Using VASP with PBE, we calculate the maximum zone-centre phonon frequency without LO shift of 13 crystals of three elements one at a time until one comes within 30 cm⁻¹ of 657 cm⁻¹. Each candidate's mean atomic mass is known in advance, as the following table shows.

```
candidate         structure  mean atomic mass (u)
ScAl5N6                  R3                    22
CaMoO3     cubic perovskite                    37
Ti3TaC4               Pm-3m                    47
HfTaSi                 Fmmm                   129
Li2MgBi              P4/mmm                    62
In3I2Br               P-6m2                   113
Ti5SiN8               F-43m                    27
Nb4CN3                Pm-3m                    53
CaHBr              P6_3/mmc                    40
ScSi4Sn3              Pm-3m                    64
KSrBr3               P4/mbm                    73
Al5BN6                   R3                    19
Ta2W2Mo                I4mm                   165
```

Earlier results for crystals of three elements show that those with a higher mean atomic mass mostly have a lower maximum zone-centre phonon frequency without LO shift, which helps guide the choice here.

Starting with KSrBr3, the calculation gives 165 cm⁻¹. With the result below the target, we try Al5BN6, whose mean atomic mass of 19 u is lower. Its result is 786 cm⁻¹. The last two results, joined by a straight line, suggest a mean atomic mass of about 30 u. The closest remaining match is Ti5SiN8, with 27 u, giving 827 cm⁻¹. The outcome for Ti5SiN8 runs against the rule of thumb, so the mean atomic mass cannot be all that matters. We proceed with the remaining candidates. With the result above the target, we try Nb4CN3, whose mean atomic mass of 53 u is higher. Its result is 552 cm⁻¹. From a linear estimate based on the last two results, the target lies at a mean atomic mass of about 43 u. Among those left, CaHBr is nearest (40 u) and gives 952 cm⁻¹. A linear estimate through the two most recent results gives a mean atomic mass of about 50 u. Of the candidates still available, Ti3TaC4 lies nearest at 47 u, and its result is 633 cm⁻¹. That makes it the crystal the search was after, and it ends after six runs.